## Search among crystals that contain tungsten for a specified density

This section describes a search among 11 crystals that contain tungsten for a density of 15.61 g/cm³ (tolerance 0.40 g/cm³). Candidates were calculated sequentially with PBEsol in GPAW 26.7.0. The candidates and their known mean atomic mass are as follows.

```
candidate,mean atomic mass (u)
WO3 (ReO3 type),58
W3MoSi6Ge2 (Pm),80
WMo (C2/m),140
NbAlW (P-6m2),101
TiNbW2O8 (Pmmm),53
Ta3W4Mo (Pm),172
HfCu2WO6 (R-3),59
TiAlWMo (F-43m),89
Ni2WMo (Pmm2),99
Re2WMoO12 (P4mm),53
Ta2W2Te6SeS (Pm),134
```

Earlier results for crystals that contain tungsten show that those with a higher mean atomic mass mostly have a higher density, and this trend was used to guide the choice of candidates. The calculation for Re2WMoO12, the first candidate, gives 6.54 g/cm³. The value lies below the target. The next candidate, WMo, has a higher mean atomic mass of 140 u and yields 14.98 g/cm³. The result is under the target, so we moved to Ta3W4Mo, a crystal with a higher mean atomic mass (172 u). Its value is 17.14 g/cm³. Although the rule guiding the search, combined with the results of three runs, indicates that the desired crystal should have a mean atomic mass of between 140 u and 172 u, none of the candidates still to be tried lies in that range, and the search therefore ends here. The value closest to the target of 15.61 g/cm³ was 14.98 g/cm³, for WMo.